At which pressure the density of Co3NiSi4 (R3) comes to 6.811 g/cm³, within 0.020 g/cm³, is settled here by calculations with PBE in VASP. Only the settings 0, 4, 8 and 12 GPa were available for the runs.

At 0 GPa, the first run yields 6.572 g/cm³.

It is known that pressure raises the density. With the present value too low, the next run therefore uses 8 GPa, which yields 6.804 g/cm³. Since this result is close enough to the target of 6.811 g/cm³, the search ends.